The aim was to find the biaxial strain in the (010) plane for which the density of SiGe (Pmma) equals 3.82 g/cm³ to within 0.01 g/cm³. To this end, Tersoff calculations were run with LAMMPS. No runs can be carried out except at 0, +1, +2 and +3 %.

The search was started at +3 %. The result was 3.76 g/cm³.

So far the result is too low. It is known that stretching a crystal usually lowers its density. Accordingly, +2 % is chosen as the next setting, and 3.82 g/cm³ is obtained.

The target of 3.82 g/cm³ is thus met within the tolerance, and the search is ended after two runs.